At what pressure does the volume per atom of LuPb2AsO6 (P4/mmm) reach 13.135 Å³, within 0.070 Å³? We answer this with r2SCAN calculations in VASP 6.6.1. Runs are limited to 0, 5, 10, 15 and 20 GPa, and no intermediate settings are available.

The first run, at 20 GPa, gives 12.129 Å³. Physically, pressure lowers the volume per atom. As the value so far is too low, the next run was made with 15 GPa, which yields 12.411 Å³.

A straight line through the last two runs reaches the target at about 2.2 GPa. The nearest available setting is 0 GPa, which gives 13.515 Å³. The last two results define a straight line that meets the target at about 5.2 GPa. At 5 GPa, the nearest setting available, the value is 13.088 Å³. The deviation from the target is now within the tolerance. In all, four runs were made.